Runs with r2SCAN in VASP are used to determine the strain along [001] under uniaxial stress at which SrTi2PbO6 (Fm-3m) has a volume per atom of 12.063 Å³, within 0.010 Å³. Runs can be carried out at -2, -1, 0, +1 and +2 %, and nowhere in between.

The search begins at 0 %, which gives 12.112 Å³. At this stage the result is too high. It is known that stretching a crystal usually gives it more volume, so the search moved to −1 %, which gave 12.056 Å³. This meets the target within the tolerance, so the search is complete after two runs. By interpolation, a value of exactly 12.063 Å³ corresponds to about −0.87 %.